**Finding the share of Al replaced by Ga that gives Al2SeS (single layer) a target band gap**

The task is to find the share of Al replaced by Ga that gives Al2SeS (single layer) a band gap of 2.57 eV, to within 0.02 eV. The runs use r2SCAN in the unnamed plane-wave code. Calculations are available only at the following settings: 0, 33.3, 50, 83.3 and 100 %.

Starting at 83.3 %, the run gives 2.61 eV. The value is above the target, but the direction is not yet known, so we try 100 %. This gives 2.64 eV. Drawing a straight line through the last two results puts the target near 61 %. At the nearest setting, 50 %, the result is 2.51 eV. Between the neighbouring settings 50 % and 83.3 % the result passes the target value of 2.57 eV, but neither lies within the tolerance. The best available setting is 83.3 %, which gives 2.61 eV. Interpolating linearly puts the target at about 70 %.

The following table summarises each of these runs in the order in which they were made.

```
share replaced (%)  band gap (eV)
83.3                         2.61
100                          2.64
50                           2.51
```